## Search over biaxial strain in the (001) plane for the wanted mean nearest-neighbour distance of Cu2AgAu (Pmm2)

The question for Cu2AgAu (Pmm2) is at which biaxial strain in the (001) plane its mean nearest-neighbour distance reaches 2.6778 Å, within 0.0020 Å. We are answering it with PBEsol calculations in VASP 6.6.1. For now, the set of settings we can run is limited to -1, -0.5, 0, +0.5 and +1 %.

The first run, at +0.5 %, gives 2.6959 Å.

Our current value is too high, and stretching a crystal usually moves its atoms apart. That tells us which side to search, so the next setting was −0.5 %, giving 2.6769 Å.

With that inside the tolerance, we can stop. The search used two runs altogether.